To find the share of Fe replaced by Pd that gives Fe2CoNi (P-6m2) a lattice parameter a of 2.5105 Å within 0.0070 Å, I ran EAM calculations in LAMMPS. We can only run the calculations at 0, 33.3, 50, 83.3 and 100 %.

I started at 33.3 %, which gives 2.5662 Å.

Too high. One point does not tell which way to move, so the next run is at 0 % and gives 2.5127 Å.

That is within the tolerance of the target, so the search ends here.